### Search among films that contain indium for a target ionisation energy

Among 10 films that contain indium, one with an ionisation energy of 5.63 eV, within 0.06 eV, was sought. Candidates were calculated one after another with rSCAN in VASP 6.6.1. The geometries came from an earlier relaxation with PBEsol. Earlier calculations had already given the band gap for every candidate. These values are shown in the table.

```
candidate            crystal structure                    film  band gap (eV)
Sc2Ga5In3N10(11-20)                  –  8 Å, Sc at the surface          1.714
In2S3(0001)                       R-3c                   5.9 Å          1.825
Al2Ga5In3N10(11-20)                  –  8 Å, Al at the surface          1.355
In2CS(11-20)                      P3m1                   7.6 Å          0.720
GaInN2(11-20)                        –  8 Å, In at the surface          1.031
Ba3In2O6(101)                   I4/mmm                  12.3 Å          1.395
CsInTe3(010)                    P2_1/c                  19.9 Å          1.385
AlInP2(11-20)                     P3m1                   8.0 Å          2.044
Sc2AlIn3N6(010)                      –  10 Å, N at the surface          0.640
AlInAs2(11-20)                     R3m                   8.3 Å          1.449
```

The choice of candidates followed a trend seen in earlier results for films that contain indium: where the band gap was larger, the ionisation energy was mostly higher as well.

1. Candidate 1, Al2Ga5In3N10(11-20), gave an ionisation energy of 5.80 eV.
2. Too high. A smaller band gap was sought, and GaInN2(11-20), at 1.031 eV, gave 5.64 eV.

The match was found here, after two runs.